Among 10 crystals with the wurtzite structure, which one has a minimum direct gap of 0.72 eV (within 0.10 eV)? We compute candidates singly with revPBE in GPAW 26.7.0.

We start from the mean nearest-neighbour distance of the candidates, which earlier calculations provide and the following table shows.

| candidate | mean nearest-neighbour distance (Å) |
|---|---|
| CdTe | 2.887 |
| SiC | 1.904 |
| GaP | 2.412 |
| MgTe | 2.840 |
| MgO | 2.009 |
| SnC | 2.207 |
| SiGe | 2.438 |
| AlSb | 2.707 |
| AlAs | 2.495 |
| BeO | 1.675 |

We let earlier results guide the choice: for crystals with the wurtzite structure, the minimum direct gap is mostly smaller where the mean nearest-neighbour distance is larger.

1. The first candidate is MgO, and its minimum direct gap comes out as 3.41 eV.
2. The value lies above the target, so the next candidate has a larger mean nearest-neighbour distance: AlAs at 2.495 Å, giving 1.69 eV.
3. A straight line through the last two results places the target at a mean nearest-neighbour distance of about 2.769 Å. Among the remaining candidates, AlSb comes nearest, with 2.707 Å, and gives 0.97 eV.
4. Fitting a straight line to the last two results places the target at a mean nearest-neighbour distance of about 2.781 Å. MgTe, at 2.840 Å, is the closest of those left, and its result is 2.42 eV.
5. MgTe goes against the rule of thumb and moves away from the target. The mean nearest-neighbour distance alone does not decide, and we go on. Since the value is too high, we choose CdTe, with a larger mean nearest-neighbour distance of 2.887 Å, and obtain 0.65 eV.

That matches the target 0.72 eV within the tolerance, and the search stops at this crystal after five runs.